# Selecting crystals that contain lead by their density of states near the Fermi level

We sought the crystal among 10 crystals that contain lead whose density of states near the Fermi level is 0.18 states/eV per atom, within 0.01 states/eV per atom. The density of states near the Fermi level was calculated for one candidate at a time with PBEsol in GPAW 26.7.0. For each candidate, the mean nearest-neighbour distance has been calculated previously. The values are collected below.

```
candidate           mean nearest-neighbour distance (Å)
Ge3Pb4C (Amm2)                                     2.52
CdPbH3F3 (Pmmm)                                    2.02
AuPb2 (I4/mcm)                                     3.01
NaPbAs (P4/nmm)                                    2.93
GeSnPb3C3 (Pm)                                     2.30
Sc3PbC (Pm-3m)                                     2.44
ZnPb2TeSe2 (P-3m1)                                 2.91
HgPbBi2 (P3m1)                                     2.93
GeSnPb2 (Pmm2)                                     2.76
Sc3Pb (I4/mmm)                                     3.05
```

In earlier results for crystals that contain lead, crystals whose mean nearest-neighbour distance is larger mostly have a higher density of states near the Fermi level. We rely on this trend when selecting candidates. Sc3Pb was calculated first and gave a density of states near the Fermi level of 1.41 states/eV per atom. Since the value was above the target, we chose a crystal with a smaller mean nearest-neighbour distance. The choice was CdPbH3F3, at 2.02 Å, which gave 0.17 states/eV per atom. It is therefore the crystal that was looked for. The search required two runs.